This section determines the strain along [0001] under uniaxial stress that brings the volume per atom of YScN2 (P3m1) to 13.260 Å³, to within 0.010 Å³, using PBE as implemented in Quantum ESPRESSO 7.5. Calculations are available only at the settings 0, +1, +2 and +3 %.

A first calculation at +3 % gives a value of 13.354 Å³. At this stage the value was too high. It is known that stretching a crystal usually gives it more volume. The search therefore turned to +2 %, and the result was 13.266 Å³. That result is within the tolerance, and the search is complete after two runs.